# In2HgSe4 (I-4): finding the share of In replaced by Al that gives the wanted density

I wanted the share of In replaced by Al at which In2HgSe4 (I-4) has a density of 5.762 g/cm³, to within 0.050 g/cm³. To find it, I ran PBEsol in VASP. Runs are possible at 0, 25, 50, 75 and 100 % and at no other settings.

First run: 25 %, result 6.075 g/cm³. The result is too high. I made a second run at 75 % to find the direction, and it gives 5.615 g/cm³.

The linear estimate from the last two points is about 59 %. I ran the closest available setting, 50 %, and got 5.753 g/cm³. This meets the target of 5.762 g/cm³ within the tolerance, and I stopped after three runs.